Which share of B replaced by C brings ThTiB4 (Cmmm) to the wanted lattice parameter b

The question was at which share of B replaced by C the lattice parameter b of ThTiB4 (Cmmm) reaches 9.580 Å, within 0.010 Å. I answered it with PBEsol calculations in the unnamed plane-wave code. Runs are possible at 0, 3.12, 6.25 and 12.5 % and at no setting in between.

At 3.12 %, the first result was 9.635 Å. Too high, but with only one run I couldn't tell which way to move. A second run at 12.5 % gave 9.548 Å. The last two runs, joined by a straight line, point to roughly 9.0 %. I used 6.25 %, the closest available, and it gave 9.606 Å. Neither of the adjacent settings 6.25 % and 12.5 % gets within the tolerance, although 9.580 Å lies between what they give. The best of them is 6.25 %, with 9.606 Å. By linear interpolation the target would be reached at about 9.1 %, which is not one of the available settings.